For HfSeS (C2/m), we are looking for the number of layers that gives a minimum direct gap of 1.50 eV within 0.01 eV. Each run is an HSE06@PBE calculation in GPAW 26.7.0. For the geometry, we relied on structures relaxed earlier with r2SCAN+D3(BJ). We can carry out the calculations at 1, 2, 3 and 5 layers, and at no other settings.

First up is the run at 2 layers, which gives 1.54 eV. Too high so far. To see which way the value moves, we ran a second point at 3 layers and got 1.50 eV. That result falls inside the tolerance, which completes the search.